Calculations with r2SCAN+rVV10 in VASP 6.6.1 serve to find the biaxial strain in the (0001) plane at which the strain normal to the plane of InGe2SbTe5 (P3m1) equals 3.071 % within 0.300 %. Runs could be performed at -2.4, -1.2, +1.2 and +2.4 % and at no other settings.

A first calculation at -1.2 % gives 1.602 %. The value so far is too low. Since a crystal that is stretched in a plane usually gets thinner across it, the next setting is -2.4 %, which gives 3.235 %. The search thus ends after two runs, the target of 3.071 % being met within the tolerance.